Using the unnamed code with r2SCAN, the maximum zone-centre phonon frequency without LO shift was computed candidate by candidate to find which of 13 crystals of two elements comes to 270 cm⁻¹ within 20 cm⁻¹. Already available for all candidates is the mean atomic mass, as listed here.

| candidate | structure | mean atomic mass (u) |
|---|---|---|
| ZrW2 | cubic Laves | 153.0 |
| GaN | P4_2/mnm | 41.9 |
| TiCu2 | P6/mmm | 58.3 |
| Ta2Re3 | R-3m | 184.1 |
| WO3 | P-42_1m | 58.0 |
| VS | NiAs type | 41.5 |
| AlPt | CsCl type | 111.0 |
| TaNb2 | cubic Laves | 122.3 |
| MnHg | CsCl type | 127.8 |
| GaN | rock salt | 41.9 |
| Al3Co | P4/mmm | 35.0 |
| MgO | P4_2/mnm | 20.2 |
| Sn3N4 | P6_3/m | 58.9 |

In earlier results for crystals of two elements, a higher mean atomic mass usually came with a lower maximum zone-centre phonon frequency without LO shift. Candidates were selected with this in mind. First in line is Ta2Re3, yielding 201 cm⁻¹. Since the value falls short, a candidate with a lower mean atomic mass comes next. That is ZrW2 (153.0 u), which gives 257 cm⁻¹. The search thus ends with this crystal, which meets the target within the tolerance.